The objective was a density of states near the Fermi level of 0.55 states/eV per atom, within 0.02 states/eV per atom, from one of 11 crystals of space group P-6m2. Candidates were calculated one after another in GPAW with revPBE. The structures were not relaxed in these runs. They had been relaxed earlier with PBE+D3(BJ).

The mean atomic mass was known for each candidate in advance:

| candidate | mean atomic mass (u) |
|---|---|
| VReSe4 | 92.2 |
| VWSe2S2 | 76.1 |
| WAsI | 128.6 |
| TaReS4 | 82.6 |
| VReSe2S2 | 76.5 |
| TaWSe4 | 113.4 |
| VSbP2Br2 | 65.7 |
| TaMoS4 | 67.5 |
| VSbP2I2 | 81.4 |
| TiTaS4 | 59.5 |
| TiReSe4 | 91.7 |

The choice was guided by earlier results for crystals of space group P-6m2, among which a higher mean atomic mass mostly went with a higher density of states near the Fermi level.

TaReS4 was calculated first. Its density of states near the Fermi level came out at 0.72 states/eV per atom.

Since the value exceeded the target, TaMoS4 was chosen for its lower mean atomic mass of 67.5 u. The result was 0.39 states/eV per atom.

A straight-line estimate through the two latest results pointed to a mean atomic mass near 74.8 u. Among the candidates left, VWSe2S2 (76.1 u) was closest. Its result was 0.26 states/eV per atom.

The result for VWSe2S2 moved away from the target, contrary to the rule of thumb, so the mean atomic mass was not all that counted. The search continued. With the result too low, the search moved to a higher mean atomic mass: VSbP2I2 (81.4 u), which gave 0.57 states/eV per atom.

The result met the target of 0.55 states/eV per atom within the tolerance, so this was the crystal being sought.